One candidate at a time, calculations with PET-OMat-S in UPET determine the elastic constant C33 until one of 13 crystals that contain tantalum gives 96.6 GPa within 20.0 GPa.

Earlier calculations give the volume per atom of each candidate, as the following table lists.

| candidate | structure | volume per atom (Å³) |
|---|---|---|
| TaRuN2 | P-3m1 | 10.446 |
| TiTaNb4N6 | P3m1 | 10.834 |
| HfTaAlC | P-3m1 | 15.570 |
| LaHfTaO6 | P312 | 14.533 |
| Hf3TaC4 | R-3m | 12.158 |
| Ta3NbMo4 | P4/mmm | 16.870 |
| TiTaW2 | P4/mmm | 16.595 |
| TaNbTe8 | P422 | 30.030 |
| TiTaCrN3 | P-3m1 | 9.708 |
| TaFePb2O6 | P4/mmm | 13.206 |
| TaMoN2 | P6_3/mmc | 10.497 |
| TiTa2Co9 | P4/mmm | 11.821 |
| Ti3Ta3Si2C4 | P3m1 | 12.563 |

Among crystals that contain tantalum, a larger volume per atom mostly goes with a lower elastic constant C33, according to earlier results. The search uses this to choose candidates.

The first candidate is LaHfTaO6. Its elastic constant C33 is 147.4 GPa.

Since the value lies above the target, the search picks TiTaW2, whose volume per atom of 16.595 Å³ is larger. It gives 259.7 GPa.

Contrary to the rule of thumb, the value for TiTaW2 lies further from the target, so other factors besides the volume per atom play a part. Since the value lies above the target, the search picks Ta3NbMo4, whose volume per atom of 16.870 Å³ is larger. It gives 345.1 GPa.

Ta3NbMo4 moves the result away from the target, which shows that the volume per atom alone does not decide the outcome. Since the value lies above the target, the search picks TaNbTe8, whose volume per atom of 30.030 Å³ is larger. It gives 84.6 GPa.

This matches the target of 96.6 GPa, and the search ends after four runs.